Finding the pressure that gives In8Te6SeS (Cmm2) a target lattice parameter c

Goal of this workflow: a lattice parameter c of 11.347 Å (within 0.050 Å) for In8Te6SeS (Cmm2), reached by adjusting the pressure. Each run is a PBE calculation in VASP 6.6.1. The set of settings that can be run is fixed to 0, 1.5, 3 and 4.5 GPa.

To begin, we calculate at 0 GPa. The result is 12.101 Å. So far the value is too high, and pressure usually shortens the lattice parameters. That points to 1.5 GPa as the next setting, and it gives 11.764 Å. Going by a straight line through the two latest results, the target should be at roughly 3.4 GPa. So we take 3 GPa, the nearest available, and obtain 11.354 Å. This is within the tolerance of the target, so the search stops here.